At which pressure does the mean nearest-neighbour distance of NaInSe2 (R-3m) come to 2.808 Å, within 0.003 Å? This is answered with calculations using PET-OMAD-S in UPET. The choice is limited to 0, 1, 2 and 4 GPa, because runs were possible only at these settings.

We start at 0 GPa, which gives 2.824 Å.

Up to this point the value was too high. It is known that pressure usually brings the atoms closer together, so the search moved to 2 GPa and obtained 2.790 Å.

A straight line through the last two runs reaches the target at about 0.9 GPa. The nearest available setting is 1 GPa, which gives 2.806 Å.

This meets the target within the tolerance, which ended the search.